Calculations with HSE06 in Quantum ESPRESSO are used to determine the pressure at which the band gap of P3N5 (Imm2) equals 4.244 eV, within a tolerance of 0.006 eV. Structural relaxation was carried out beforehand, with r2SCAN. Runs are available at 0, 4, 8 and 16 GPa and at no other settings.

The first run, at 0 GPa, gives 4.172 eV.

An extreme setting was tried first. Its result falls short of the target, which leaves settings on one side only. Next: 4 GPa, with 4.245 eV. Since this is within the tolerance, the search is complete.